# Finding a wanted substitution energy among boron-doped crystals that contain oxygen

Among 9 boron-doped crystals that contain oxygen, I searched for one with a substitution energy of 3.843 eV, within 0.200 eV. The calculations used PET-OMat-S+D3(BJ) in UPET, one candidate per run.

Earlier calculations give the change in volume per atom of each candidate. Here they are:

```json
[
  {"candidate": "SiO2", "crystal structure": "C2", "defect": "B-doped, cell of 24 atoms", "change in volume (%)": -8.18},
  {"candidate": "ZnSi2SnO7", "crystal structure": "C2", "defect": "B-doped, cell of 33 atoms", "change in volume (%)": -1.94},
  {"candidate": "GeO2", "crystal structure": "P3_121", "defect": "B-doped, cell of 27 atoms", "change in volume (%)": -5.38},
  {"candidate": "Na2CO3", "crystal structure": "C2/m", "defect": "B-doped, cell of 48 atoms", "change in volume (%)": 0.51},
  {"candidate": "ZrHfSi2O8", "crystal structure": "I-4", "defect": "B-doped, cell of 24 atoms", "change in volume (%)": -2.15},
  {"candidate": "SiCO4", "crystal structure": "P2_1", "defect": "B-doped, cell of 24 atoms", "change in volume (%)": 3.49},
  {"candidate": "ZnGeO3", "crystal structure": "R-3", "defect": "B-doped, cell of 40 atoms", "change in volume (%)": -0.43},
  {"candidate": "Si2N2O", "crystal structure": "Cmc2_1", "defect": "B-doped, cell of 30 atoms", "change in volume (%)": -3.01},
  {"candidate": "Li2SiO3", "crystal structure": "Cmc2_1", "defect": "B-doped, cell of 36 atoms", "change in volume (%)": -2.28}
]
```

The choice was guided by earlier results for boron-doped crystals that contain oxygen. In those, a larger change in volume per atom mostly came with a lower substitution energy.

B-doped SiCO4 came first. Its substitution energy is −2.570 eV.

Too low, so I picked B-doped GeO2, whose change in volume per atom is smaller at −5.38 %. Its result is 0.512 eV.

The result is below the target. I moved to a crystal with a smaller change in volume per atom, B-doped SiO2 with −8.18 %. It comes out at 3.805 eV.

This is the one. The search among the crystals stops here.